**Screening selenium-doped crystals by substitution energy**

Which of 15 selenium-doped crystals has a substitution energy of 1.59 eV, to within 0.20 eV? We calculate the substitution energy one candidate at a time with PBEsol in the unnamed plane-wave code. Earlier calculations give the change in volume per atom for every candidate, as listed here.

```json
[
  {"candidate": "BeCd3S4", "crystal structure": "P-43m", "defect": "Se-doped, cell of 32 atoms", "change in volume (%)": 0.9},
  {"candidate": "CN", "crystal structure": "Pnnm", "defect": "Se-doped, cell of 64 atoms", "change in volume (%)": 3.4},
  {"candidate": "ZnSnAs2", "crystal structure": "I-42d", "defect": "Se-doped, cell of 32 atoms", "change in volume (%)": 1.0},
  {"candidate": "Ti2AlN", "crystal structure": "P6_3/mmc", "defect": "Se-doped, cell of 32 atoms", "change in volume (%)": 4.5},
  {"candidate": "GaInP2", "crystal structure": "Cm", "defect": "Se-doped, cell of 36 atoms", "change in volume (%)": 1.1},
  {"candidate": "GaInSb2", "crystal structure": "Cm", "defect": "Se-doped, +2% biaxial strain in the (11-20) plane, cell of 36 atoms", "change in volume (%)": -0.3},
  {"candidate": "Ag2GeS3", "crystal structure": "Cmc2_1", "defect": "Se-doped, cell of 48 atoms", "change in volume (%)": 0.5},
  {"candidate": "AlIn5N6", "crystal structure": "P3m1", "defect": "Se-doped, cell of 36 atoms", "change in volume (%)": 4.1},
  {"candidate": "Hf5Te4", "crystal structure": "I4/m", "defect": "Se-doped, cell of 27 atoms", "change in volume (%)": -1.0},
  {"candidate": "Sr3Ti2O7", "crystal structure": "I4/mmm", "defect": "Se-doped, cell of 48 atoms", "change in volume (%)": 3.6},
  {"candidate": "BaZn2P2", "crystal structure": "I4/mmm", "defect": "Se-doped, cell of 25 atoms", "change in volume (%)": 1.0},
  {"candidate": "PbClF", "crystal structure": "Pmmn", "defect": "Se-doped, −2% biaxial strain in the (100) plane, cell of 24 atoms", "change in volume (%)": 4.8},
  {"candidate": "Ti2N", "crystal structure": "I4_1/amd", "defect": "Se-doped, cell of 30 atoms", "change in volume (%)": 5.0},
  {"candidate": "Ba2LaTaO6", "crystal structure": "R-3", "defect": "Se-doped, cell of 30 atoms", "change in volume (%)": 4.3},
  {"candidate": "MgGeAs2", "crystal structure": "I-42d", "defect": "Se-doped, cell of 32 atoms", "change in volume (%)": 1.4}
]
```

For selenium-doped crystals, earlier results suggest that the change in volume per atom and the substitution energy tend to rise together. That helps in choosing which candidate to try.

We start with Se-doped Ba2LaTaO6, which gives 3.45 eV. This is too high, so we go to a crystal with a smaller change in volume per atom: Se-doped CN, whose change in volume per atom is 3.4 %. It gives 8.88 eV. This goes against the rule of thumb, since Se-doped CN moved away from the target. The change in volume per atom is clearly not the only factor, and the search goes on. We need a lower value, so we choose Se-doped Hf5Te4 with its smaller change in volume per atom of −1.0 %. It gives −0.61 eV. A straight line through the last two results puts the target at a change in volume per atom of about 0.0 %. Of the crystals left, Se-doped GaInSb2 comes nearest, at −0.3 %, and gives −0.36 eV. This is too low, so we go to a crystal with a larger change in volume per atom: Se-doped ZnSnAs2, whose change in volume per atom is 1.0 %. It gives −0.03 eV. We need a higher value, so we choose Se-doped MgGeAs2 with its larger change in volume per atom of 1.4 %. It gives 1.67 eV. So this is the crystal that matches the target of 1.59 eV, and the search ends.